Task: find the share of Hf replaced by Ta at which the volume per atom of Hf8C5 (R-3m) reaches 14.384 Å³ within 0.200 Å³, using MACE-MPA-0 calculations in MACE. Only the settings 0, 12.5, 62.5, 87.5 and 100 % are available for runs.

The run at 100 % comes out at 12.995 Å³.
With the extreme setting the value is too low, which leaves settings on one side only. 62.5 % comes next and gives 13.751 Å³.
A linear estimate puts the target at about 31 %, so 12.5 % is next and gives 14.887 Å³.
The search ends without a match. The results for 12.5 % and 62.5 % enclose 14.384 Å³, yet both miss the tolerance, 12.5 % being closer with 14.887 Å³. A straight line gives about 35 %.

In order, the runs were as follows.

```
share replaced (%)  volume per atom (Å³)
100                               12.995
62.5                              13.751
12.5                              14.887
```